The task is to find the biaxial strain in the (111) plane that gives MgO (rock salt) a density of 3.569 g/cm³, to within 0.010 g/cm³. The density is calculated with PBEsol in Quantum ESPRESSO. The settings open to calculation are -1.5, 0, +1.5 and +3 %.

At +1.5 %, the calculation yields 3.485 g/cm³.

The current value is too low. Since stretching a crystal usually lowers its density, the setting should move accordingly. The next run uses 0 %. Its value is 3.571 g/cm³. The tolerance is satisfied. The search therefore ends.